### Searching among crystals that contain lanthanum for a set value of degree of spin polarisation near the Fermi level

Among 10 crystals that contain lanthanum, which one has a degree of spin polarisation near the Fermi level of 12 %? The tolerance is 2 %. Candidates are calculated one after another with PBEsol in GPAW 26.7.0. The candidates and their mean nearest-neighbour distances, known from earlier calculations, are shown in the table below.

| candidate | mean nearest-neighbour distance (Å) |
|---|---|
| LaNi4Au (P-6m2) | 2.5406 |
| LaVGe4 (F222) | 2.7617 |
| LaFe2BiO6 (R32) | 2.0370 |
| LaFeNi4 (P-6m2) | 2.5011 |
| LaMn2Ge2 (I4/mmm) | 2.5591 |
| LaCoPtSi2 (I-4m2) | 2.5501 |
| La2MnGa6 (Fm-3m) | 2.6396 |
| LaRu3Pb2 (P6/mmm) | 2.8049 |
| LaMnO3 (cubic perovskite) | 2.0845 |
| LaVO3 (R-3c) | 2.0653 |

Among crystals that contain lanthanum, a larger mean nearest-neighbour distance mostly goes with a lower degree of spin polarisation near the Fermi level. The search uses this rule to choose the next candidate.

The first candidate is LaVO3. Its degree of spin polarisation near the Fermi level comes out as 96 %.

This is too high. A crystal with a larger mean nearest-neighbour distance is next: LaRu3Pb2, with 2.8049 Å. It gives 13 %.

This crystal meets the requirement. The search ends after two runs.